For GaAl3N4 (Cm), we search for the biaxial strain in the (001) plane that gives a mean nearest-neighbour distance of 1.903 Å within 0.001 Å, calculating each setting with PET-OMat-S+D3(BJ) in UPET 0.3.1. Keep in mind that calculations are available only at -1.2, 0, +1.2 and +2.4 %, so the answer has to be one of these settings.

We start at 0 % and obtain 1.896 Å.

So far the result is too low. Recall that stretching a crystal usually moves its atoms apart. Following that, we try +1.2 % next and obtain 1.903 Å. That is within the tolerance, which ends the search after two runs.